**Finding a wanted Young's modulus among crystals of space group C2**

The task is to find, among 10 crystals of space group C2, one with a Young's modulus of 75.6 GPa, to within 4.0 GPa. Each candidate needs its own MACE-MPA-0 calculation in MACE.

For each candidate we already know the volume per atom from previous calculations, as the table shows.

| candidate | volume per atom (Å³) |
|---|---|
| Li4ZrHfO6 | 10.309 |
| Na2BiSbO4 | 16.099 |
| LaY3Ta2Nb2O16 | 13.101 |
| FeNi2Pd2Pt | 13.708 |
| Al2B3As5 | 17.331 |
| HfWO5 | 12.639 |
| Al2Cu2SeS3 | 19.627 |
| YInSi2O7 | 12.910 |
| Mg2Ge2As3P | 24.696 |
| AuSnAs | 26.431 |

Earlier results for crystals of space group C2 show that a larger volume per atom mostly goes with a lower Young's modulus. We use this to choose the next candidate.

1. You start with Mg2Ge2As3P, which gives 55.8 GPa.
2. To raise the value, you take Al2Cu2SeS3, with a smaller volume per atom (19.627 Å³), and obtain 78.1 GPa.

That matches the target of 75.6 GPa, and the search ends after two runs.